The question is at which biaxial strain in the (0001) plane the mean nearest-neighbour distance of Ta3Nb2C5 (R-3m) reaches 2.226 Å, within 0.001 Å. This is answered by calculations with PBE in SIESTA 5.4.2. It should be kept in mind that calculations are possible at -1, -0.5, 0, +0.5 and +1 % and at no other settings.

At 0 %, a value of 2.235 Å is obtained. The value so far is too high. Since stretching a crystal usually moves its atoms apart, the next run uses -0.5 %, which gives 2.231 Å.

From a straight line through the two most recent results, the target should be met near -1.12 %. The run was made at -1 %, the nearest possible setting, giving 2.226 Å. The target of 2.226 Å is thus met within tolerance, and the search stops here.

All runs described above are listed below in the order in which they were carried out.

| strain (%) | mean nearest-neighbour distance (Å) |
|---|---|
| 0 | 2.235 |
| -0.5 | 2.231 |
| -1 | 2.226 |